### Picking a crystal by elastic constant C12 among crystals that contain gallium

I wanted one of 10 crystals that contain gallium with an elastic constant C12 of 112.48 GPa, within 4.00 GPa. The candidates were calculated one by one with optB88-vdW in SIESTA. From earlier calculations we already know the mean nearest-neighbour distance of every candidate:

```
candidate          structure  mean nearest-neighbour distance (Å)
GaF3                    R-3c                                 1.93
GaBN2                    R3m                                 1.67
GaInS2                 P-6m2                                 2.49
GaN              zinc blende                                 1.98
GaInS2                   R3m                                 2.49
GaInSb2                P-4m2                                 2.76
GaBAsP                   R3m                                 2.13
LaGaO3      cubic perovskite                                 2.12
GaInAs2                P-4m2                                 2.56
Ga3InSe2S2              P3m1                                 2.50
```

Earlier results for crystals that contain gallium show that a larger mean nearest-neighbour distance mostly goes with a lower elastic constant C12, so that's a useful guide for picking the next candidate.

First up: GaInSb2, with an elastic constant C12 of 20.16 GPa.

That's below the target. Next is LaGaO3, whose mean nearest-neighbour distance is smaller at 2.12 Å, and it gives 111.49 GPa.

It's within the tolerance, so this is the one. Total: two runs.